We look for a maximum zone-centre phonon frequency without LO shift of 162.57 cm⁻¹, within 20.00 cm⁻¹, among 10 crystals of two elements. One crystal is calculated at a time. The method is r2SCAN, and the program is VASP.

The following values of the mean nearest-neighbour distance were calculated earlier. There is one per candidate.

| candidate | structure | mean nearest-neighbour distance (Å) |
|---|---|---|
| MgIn3 | Cu3Au type | 3.2460 |
| Rb2O | rutile | 2.7909 |
| LaB6 | Pm-3m | 1.8589 |
| NbAl3 | Cmmm | 2.7267 |
| PtIr | R-3m | 2.7475 |
| ThPb3 | Cu3Au type | 3.4625 |
| LuAl2 | cubic Laves | 2.8812 |
| Mn2P | I4/mcm | 2.2638 |
| KBr | CsCl type | 3.4424 |
| MgS | zinc blende | 2.4477 |

The choice of candidate relies on earlier results for crystals of two elements. In those results, the maximum zone-centre phonon frequency without LO shift is mostly lower where the mean nearest-neighbour distance is larger.

The first candidate is PtIr. Its maximum zone-centre phonon frequency without LO shift comes out as 199.11 cm⁻¹. This is too high. So a crystal with a larger mean nearest-neighbour distance is next: Rb2O, with 2.7909 Å. It gives 255.65 cm⁻¹. Rb2O did not follow the tendency. Its result is further from the target. The mean nearest-neighbour distance is not the whole story, and the search goes on. As the result is too high, MgIn3 is calculated next, its mean nearest-neighbour distance of 3.2460 Å being larger. It yields 161.72 cm⁻¹. This crystal is the one that was searched for.